## The work function of films that contain tellurium: a screening for a specified value

This search aims to identify, among 16 films that contain tellurium, one whose work function equals 5.38 eV within 0.09 eV. The work function of each candidate is computed individually with r2SCAN in the unnamed code. For each candidate, the mean nearest-neighbour distance has already been calculated. The values are as follows.

```
candidate         crystal structure                    film  mean nearest-neighbour distance (Å)
Ti3TeS2(10-10)                    –  8 Å, Te at the surface                               2.4623
Pd2Te3(11-20)                   R-3                  10.6 Å                               2.6711
Cu2SiTe3(100)                  Imm2                   6.3 Å                               2.4962
PbTe(11-20)               NiAs type                   6.7 Å                               3.1821
La2SbTe3(100)                P4/nmm                   4.4 Å                               3.1089
Cu2GeTeS2(100)                 Imm2                   5.9 Å                               2.2868
In3SbTe2(100)                  Immm                   8.6 Å                               2.9194
Cd4TeS3(11-20)                 R-3m                   9.7 Å                               2.6657
InTe(001)                         –  9 Å, In at the surface                               3.0908
Sc5GeTe4(100)                  I4/m                  18.2 Å                               2.7587
Cu2TeSe(110)                      –  8 Å, Te at the surface                               2.3900
AuPd2Te6(10-10)               P-31m                  12.3 Å                               2.6472
NiTe(11-20)               NiAs type                   7.9 Å                               2.5179
Pd4As4TeSe3(110)                  –  9 Å, Te at the surface                               2.4604
YbTe(001)                 rock salt                  15.6 Å                               3.0988
LaScTe(100)                  P4/nmm                   8.9 Å                               3.1317
```

The choice of the next candidate is guided by earlier results for films that contain tellurium, in which a larger mean nearest-neighbour distance is mostly accompanied by a smaller work function.

For Sc5GeTe4(100), the first candidate, the result is 3.20 eV. This is below the target, so a crystal with a smaller mean nearest-neighbour distance is taken next. The choice is Cu2GeTeS2(100), whose mean nearest-neighbour distance is 2.2868 Å, and it gives 5.39 eV. The crystal thus meets the target of 5.38 eV, and the search concludes.